Finding a crystal with a target mean nearest-neighbour distance among crystals of space group P4/mmm that contain iodine

This search targets a mean nearest-neighbour distance of 3.045 Å (within 0.030 Å) among 13 crystals of space group P4/mmm that contain iodine. I calculate candidates one by one with PBE+D3 in CP2K 2026.2.

Below, the candidates are listed with their mean atomic mass, which is already known.

| candidate | mean atomic mass (u) |
|---|---|
| MgCuPI | 61.43 |
| K3HI2 | 62.02 |
| Rb3HI2 | 85.20 |
| NaLaAsI | 90.93 |
| Na3HI2 | 53.96 |
| NaLaPI | 79.94 |
| Cs3HI2 | 108.92 |
| BaLi4Se2I2 | 64.09 |
| Cs2IBr | 118.16 |
| Cs2NaBiI6 | 125.92 |
| NaLaBiI | 124.44 |
| RbPbI2Br | 125.27 |
| NaLaSbI | 102.64 |

In earlier results for crystals of space group P4/mmm that contain iodine, candidates with a higher mean atomic mass mostly showed a larger mean nearest-neighbour distance. I choose the next candidate accordingly.

I begin with Cs2NaBiI6 and find a mean nearest-neighbour distance of 3.333 Å. Too high. A crystal with a lower mean atomic mass comes next, namely NaLaSbI at 102.64 u, which gives 3.211 Å. A linear estimate from the last two points gives a mean atomic mass of about 70.96 u. I therefore calculate BaLi4Se2I2, with 64.09 u the closest remaining, and get 2.747 Å. Following a straight line through the last two results, the target should lie near a mean atomic mass of 88.85 u. The closest remaining candidate, NaLaAsI at 90.93 u, gives 3.060 Å. I therefore take this crystal as the one I was looking for, since its result meets the target within the tolerance. In total I made four runs.